The aim is the strain along [001] under uniaxial stress that brings the density of TaNb5N6 (Imm2) to 9.43 g/cm³ within 0.01 g/cm³. The calculations use r2SCAN in VASP. Calculations are available only at -3, -2, -1 and 0 %.

The calculation at 0 %, the starting point, gives 9.30 g/cm³. It is known that stretching a crystal usually lowers its density. As the result was too low, the search moved to -1 % and obtained 9.35 g/cm³. A straight line through the last two runs reaches the target at about -2.6 %. The nearest available setting, -3 %, gives 9.46 g/cm³. The linear estimate from the last two runs places the target near -2.5 %. We run at -2 %, the closest available setting, and obtain 9.41 g/cm³. The target of 9.43 g/cm³ lies between the results for -3 % and -2 %, which are neighbouring settings, but neither is within the tolerance. The closer one is -2 %, with 9.41 g/cm³. Linear interpolation between the two reaches the target at about -2.4 %.